Here we search 8 crystals of space group P31m for an elastic constant C11 of 293.9 GPa. The tolerance is 8.0 GPa. We calculate one candidate after the other with PBEsol in the unnamed code.

First, the volume per atom of every candidate. Earlier calculations give these values:

```
candidate    volume per atom (Å³)
Cd5HgSeS5                   25.35
AlGa2In3As6                 25.40
Ga6PN5                      12.58
Zn6Te3SeS2                  23.96
GaIn5P6                     24.41
Sc6AsN5                     15.44
Al6AsN5                     11.94
AlGa2In3P6                  22.73
```

Earlier results give us a rule of thumb for crystals of space group P31m. When the volume per atom is larger, the elastic constant C11 is mostly lower. This guides which candidate we try.

We start with Sc6AsN5. The result is 184.9 GPa. This is too low, so we go to a crystal with a smaller volume per atom. That is Al6AsN5, with 11.94 Å³. Its result is 298.3 GPa. It meets the target within the tolerance. We have found our crystal.